### Matching a prescribed elastic constant C33 within crystals that contain tin

Calculations with PET-OMat-S in UPET 0.3.1, carried out for one candidate at a time, are used to find which of 14 crystals that contain tin has an elastic constant C33 of 252.94 GPa within 10.00 GPa.

The table below lists the mean nearest-neighbour distance of each candidate, taken from earlier calculations.

| candidate | mean nearest-neighbour distance (Å) |
|---|---|
| Mn2CdSnO6 (P-3m1) | 1.9930 |
| Cr3Fe3Sn2 (P-6m2) | 2.4953 |
| Fe8Si6GeSn (R3) | 2.3158 |
| Si3Sn3N8 (R3) | 1.8155 |
| ZnNiSn2 (P-3m1) | 2.5874 |
| TaSi2SnC2 (P3m1) | 2.0719 |
| CdSnPN (P3m1) | 2.3404 |
| Sn5Se4S (R-3m) | 2.9990 |
| SnPbSeO2 (P4/mmm) | 2.3857 |
| CdFe3Sn (R3m) | 2.5681 |
| Mn3Cu3Sn2 (P4mm) | 2.7217 |
| CdSnTeSe (R3m) | 2.9528 |
| Cr6SiSnB (P-6) | 2.2957 |
| FeNiSn2 (P6/mmm) | 2.6515 |

Earlier results for crystals that contain tin show that those with a larger mean nearest-neighbour distance mostly have a lower elastic constant C33. This trend guides the choice of candidates.

1. The initial calculation, for Sn5Se4S, yields 63.52 GPa.
2. The value lies below the target. The search therefore moves to SnPbSeO2, with a smaller mean nearest-neighbour distance of 2.3857 Å, and obtains 118.71 GPa.
3. As the result falls short of the target, the next candidate has a smaller mean nearest-neighbour distance. This is Mn2CdSnO6, at 1.9930 Å, which gives 246.76 GPa.

This crystal is therefore the one sought, and the search ends.